Which of 9 crystals of three elements has a band gap of 2.1 eV, within 0.1 eV? We calculate the band gap for one candidate at a time with RPBE in VASP. The crystal structures had been relaxed with PBEsol before these calculations.

Each candidate comes with a known mean atomic mass, as listed below.

| candidate | mean atomic mass (u) |
|---|---|
| TiVSi2 (Immm) | 38.74 |
| V3Ga3As8 (P-6) | 68.67 |
| NbGaO4 (C2/m) | 37.77 |
| GaBP2 (P3m1) | 35.62 |
| AlCoAg (I4mm) | 64.59 |
| Ge4Sn3C3 (Cm) | 68.27 |
| NiPdGe2 (Pmn2_1) | 77.59 |
| Cd5Te3Se2 (I-4m2) | 110.28 |
| SiCO4 (P2) | 17.35 |

Within crystals of three elements, earlier results show the mean atomic masses and band gaps mostly moving in opposite directions, with a higher mean atomic mass usually meaning a smaller band gap. This is what guides our choice.

NbGaO4 goes first, with a band gap of 3.6 eV. Too high, so we move to a higher mean atomic mass and try AlCoAg (64.59 u). Its result is 0.0 eV. The straight line through the last two results meets the target at a mean atomic mass of about 48.95 u, so TiVSi2, with 38.74 u, comes next. It gives 0.0 eV. After three runs, the search stops without finding the crystal. The rule behind the search places its mean atomic mass between 37.77 u and 38.74 u, and no candidate left untried has a value there. The nearest we came was NbGaO4, with 3.6 eV.